## Search over pressure for a prescribed lattice parameter a of MgZnO2 (Cm)

The aim is to find the pressure at which the lattice parameter a of MgZnO2 (Cm) reaches 11.75 Å, within 0.01 Å. This is determined by calculations with PET-OMat-S in UPET. Calculations are available only at the following settings: 0, 2, 4 and 6 GPa.

An initial calculation at 0 GPa yields 11.89 Å.

The present value is too high. As pressure usually shortens the lattice parameters, the appropriate next setting is 2 GPa. The calculation at this setting gives 11.82 Å.

The straight line through the two latest results crosses the target at about 4.0 GPa. Accordingly, the next run is made at 4 GPa, the closest available setting. It gives 11.75 Å.

The result matches the target within the tolerance, and the workflow stops after three runs.